# A prescribed minimum direct gap for Sc3GaN4 (R-3m) and the biaxial strain in the (0001) plane required to reach it

Calculations with PBEsol, performed with VASP 6.6.1, are used to establish at which biaxial strain in the (0001) plane the minimum direct gap of Sc3GaN4 (R-3m) comes to 1.266 eV within 0.020 eV. The settings open to calculation are restricted to -3.6, -2.4, -1.2 and 0 %.

A value of 1.483 eV results from the first run, at 0 %. The first run was made at the outermost setting available, and the value it gave lies above the target. Only settings on one side therefore remain, and the next run is made at -1.2 %, which gives 1.373 eV.

A straight line through the last two runs reaches the target at about -2.4 %. The nearest available setting is -2.4 %, which gives 1.253 eV. The tolerance is thereby met, and no further runs are needed.